Calculations with PET-OMat-S, performed with UPET, are used to establish at which biaxial strain in the (010) plane the strain normal to the plane of Zn3Te2S (Cm) comes to 0.99 % within 0.20 %. The settings open to calculation are restricted to -3, -1.5, +1.5 and +3 %.

The starting point is +1.5 %, for which −0.96 % is found.

Because the current result is too low and a crystal that is stretched in a plane usually gets thinner across it, the search proceeds to −3 %. The value found there is 2.20 %.

From a straight line through the two most recent results, the target is expected at about −1.3 %. At −1.5 %, the closest setting available, 1.06 % is obtained.

The tolerance is thereby met, and no further runs are needed.